# Strain along [001] under uniaxial stress required for a target volume per atom of CdTe (zinc blende)

The strain along [001] under uniaxial stress is sought at which CdTe (zinc blende) has a volume per atom of 34.341 Å³ within 0.010 Å³. Each run is a PBEsol calculation in VASP. The accessible settings are limited to 0, +1, +2 and +3 %.

At 0 %, the first result is 34.215 Å³.

The current value is too low. It is known that stretching a crystal usually gives it more volume, so the search moves to +2 % and obtains 34.347 Å³.

The target 34.341 Å³ is met within the tolerance, which ends the search after two runs.